Searching crystals of two elements for a target effective hole mass

The task is to find, among 13 crystals of two elements, one with an effective hole mass of 0.49 mₑ, to within 0.05 mₑ. Each candidate needs its own LDA calculation in Elk. Before these calculations, another method, PBE, relaxed the structures. We start from known values. The next table gives the band gap of each candidate from earlier work.

```
candidate,structure,band gap (eV)
SnC7,P-43m,1.4
CuI,zinc blende,0.9
AlP,zinc blende,1.5
RbBr,rock salt,3.8
CdS,zinc blende,0.8
CdTe,zinc blende,0.4
SiC,zinc blende,1.3
CuCl,zinc blende,0.4
PbTe,rock salt,0.7
Li2O,antifluorite,4.8
Li2Te,antifluorite,2.4
PbS,rock salt,0.4
PbSe,rock salt,0.3
```

For crystals of two elements, previous calculations show that band gap and effective hole mass mostly rise together. A larger band gap thus points to a larger effective hole mass, and we choose accordingly.

The search begins with PbSe. The calculation yields an effective hole mass of 0.12 mₑ. The result lies below the target. You move to a larger band gap and pick AlP (1.5 eV), which yields 0.33 mₑ. A straight line through the last two results puts the target at a band gap of about 2.4 eV. Of the candidates left, Li2Te comes nearest with 2.4 eV, and it gives 0.46 mₑ. That matches the target of 0.49 mₑ, and the search ends after three runs.